The task is to find, among 11 crystals that contain potassium, a crystal with a band gap of 1.9 eV within 0.2 eV. We use r2SCAN+rVV10 in VASP and treat the candidates one by one. We take the crystal structures from relaxations carried out beforehand with r2SCAN. For every candidate the mean atomic mass is already known. The table gives it.

```
candidate     structure  mean atomic mass (u)
KRu2BiO6         P4/mmm                  54.6
K6NbSbSe8            R3                  67.6
KPb2        cubic Laves                 151.2
K2Ga2TeSO2         Pmm2                  51.2
KScHf2O6           Amm2                  53.7
KLaZr2O6         P4/mmm                  45.6
K2CO3              C2/c                  23.0
K2VAgS4            Fddd                  45.7
KBrO3               R3m                  33.4
KLaSn2O6          I-42m                  51.1
K2Pb3Bi            R-3m                 151.5
```

The choice of the next candidate follows a trend seen in earlier results for crystals that contain potassium: a higher mean atomic mass mostly comes with a smaller band gap.

The first candidate is KScHf2O6, and its band gap comes out as 3.9 eV. The value lies above the target. We therefore choose K6NbSbSe8, with a higher mean atomic mass of 67.6 u, and obtain 1.9 eV. This is the crystal the search looks for, and the search ends after two runs.